### Searching crystals that contain silicon for a wanted volume per atom

We search 13 crystals that contain silicon for a volume per atom of 14.4 Å³, within 0.2 Å³. Each candidate needs its own calculation. These use PBE in VASP.

We already have the mean atomic mass of each candidate. The table shows these values.

```
candidate    structure  mean atomic mass (u)
SiGeSn2O8          I-4                 38.84
Si3Pb3N8            Pm                 58.42
HfTi2NiSi4          Pm                 55.66
TiPd2PtSi4          Pm                 71.02
Si3Ge4Sn         I-42m                 61.69
NaGaSi2O6         C2/c                 24.49
TiV2Si2C5          R3m                 26.60
Sm3Fe9SiGe9         Cm                 74.34
NbVSi2            Pmmm                 50.00
ZrSi5N8           R-3m                 24.55
HfTaSi8C10          Cm                 35.21
VAlSi2S2          P4mm                 33.04
Ni3RuSi2Ge2         Pm                 59.82
```

Among crystals that contain silicon, a higher mean atomic mass mostly goes with a larger volume per atom. This is known from earlier results. It guides the choice of candidates. The first calculation is for Sm3Fe9SiGe9. It gives 15.5 Å³. Too high. We move to a lower mean atomic mass and choose Si3Ge4Sn (61.69 u). The result is 23.8 Å³. The result for Si3Ge4Sn moved away from the target. This goes against the rule of thumb. So the mean atomic mass is not all that counts. We continue the search. We are above the target. Next is NaGaSi2O6, with a lower mean atomic mass of 24.49 u. Its result is 10.9 Å³. The last two results give a linear estimate. The target should lie at a mean atomic mass of about 34.58 u. Among those left, HfTaSi8C10 is closest at 35.21 u. It yields 11.3 Å³. We are below the target. Next is NbVSi2, with a higher mean atomic mass of 50.00 u. Its result is 14.5 Å³. This crystal meets the tolerance. The search ends after five runs.